Locating the biaxial strain in the (010) plane at which Ge2BiSbTe5 (Cm) attains a given volume per atom

The biaxial strain in the (010) plane at which the volume per atom of Ge2BiSbTe5 (Cm) attains 33.313 Å³, within 0.050 Å³, was located by means of CHGNet 0.3.0 calculations in the chgnet package. Runs are available at 0, +1, +2 and +3 % and at no other settings.

The search started at 0 %, where the value obtained was 32.351 Å³. The next setting, +1 %, was selected on physical grounds: the value so far was too low, and stretching a crystal usually gives it more volume. This run gave 32.640 Å³. A straight line through the last two points reaches the target at about +3.3 %. The nearest available setting is +3 %, which gave 33.295 Å³. The result is within the tolerance, and no further runs were needed. In total the search took three runs.

The table below lists all runs described above in the order in which they were carried out.

```
strain (%)  volume per atom (Å³)
0                         32.351
1                         32.640
3                         33.295
```